**A target volume per atom among crystals that contain iron**

We seek, among 13 crystals that contain iron, a crystal whose volume per atom is 11.18 Å³, to within 0.02 Å³. Candidates are calculated one after another with MEAM in LAMMPS 22 Jul 2025.

The table below lists the mean atomic masses of the candidates, which are already known.

| candidate | mean atomic mass (u) |
|---|---|
| CrFe3 (Fm-3m) | 54.88 |
| Mn2FeCo (F-43m) | 56.16 |
| Mn3Fe5 (Im-3m) | 55.50 |
| MnFe2Co2 (Fmmm) | 56.90 |
| Fe2CoNi (I-4m2) | 57.33 |
| MnFe2Co2Ni7 (Pmmm) | 57.95 |
| Fe2Ni (CdI2 type) | 56.79 |
| FeCo2Ni (P3m1) | 58.10 |
| Mn2FeCo (P4mm) | 56.16 |
| Fe2CoNi (Imm2) | 57.33 |
| Mn2FeCo5 (I4/mmm) | 57.55 |
| FeCo7Ni8 (Fmmm) | 58.62 |
| FeCo3Ni (R3m) | 58.27 |

Among crystals that contain iron, a higher mean atomic mass has in earlier results mostly gone together with a smaller volume per atom. The search draws on this tendency. We begin with MnFe2Co2, which gives 11.56 Å³. The next candidate, FeCo7Ni8, has a higher mean atomic mass of 58.62 u, since the last result was too high. It gives 11.08 Å³. The straight line through the previous two results points to a mean atomic mass of about 58.26 u. The nearest candidate left is FeCo3Ni, whose mean atomic mass is 58.27 u. The result is 11.19 Å³. The target is reached with FeCo3Ni, which gives 11.19 Å³.